The aim was to identify, among 12 crystals of three elements, a crystal whose shear modulus equals 16.1 GPa to within 3.0 GPa. Calculations at the PBEsol level were run with VASP 6.6.1 for one candidate at a time. Values of mean nearest-neighbour distance from earlier calculations are collected below for all candidates.

```
candidate     structure  mean nearest-neighbour distance (Å)
Pd2PtTe6            R-3                                 2.69
YGaAu          P6_3/mmc                                 2.76
Ga5SbAs4             Cm                                 2.47
Ca3CdO4           Pm-3m                                 2.38
BaGeO3             Amm2                                 1.96
KAuSe              Cmcm                                 2.71
HfNF       half-Heusler                                 2.21
TaInPt     half-Heusler                                 2.68
Ti3GaN4           Pm-3m                                 2.11
Cs2IF            P4/mbm                                 3.11
Pb3Te2Se          P-6m2                                 3.16
Y3Zn2Ag          P4/mmm                                 3.05
```

In earlier results for crystals of three elements, candidates with a larger mean nearest-neighbour distance mostly showed a lower shear modulus. The search is directed accordingly.

1. KAuSe was calculated first, yielding a shear modulus of 7.1 GPa.
2. A result below the target was obtained, so TaInPt was selected, having a smaller mean nearest-neighbour distance of 2.68 Å. The calculation gave 70.8 GPa.
3. The value exceeds the target. Accordingly, Pd2PtTe6, whose mean nearest-neighbour distance is larger at 2.69 Å, was calculated next and yielded 33.3 GPa.

The search was ended without a match. From the results obtained so far and the rule by which the search was guided, the mean nearest-neighbour distance of the wanted crystal is expected to lie between 2.69 Å and 2.71 Å, but none of the untried candidates falls in that interval. The closest result was obtained for KAuSe, with 7.1 GPa.